This study searches for the biaxial strain in the (001) plane that brings the volume per atom of HfPtGe2 (Pmn2_1) to 18.373 Å³, to within 0.030 Å³, using PBE calculations in VASP 6.6.1. Only the settings -2, -1, 0, +1 and +2 % were available for the runs.

The search begins at 0 %, with a result of 18.228 Å³. At this point the result is too low. It is known that stretching a crystal usually gives it more volume. This points the search toward +1 %, where the value is 18.383 Å³. This meets the target of 18.373 Å³ within the tolerance, so the search stops after two runs. By interpolation between the results, a value of exactly 18.373 Å³ corresponds to about +0.94 %.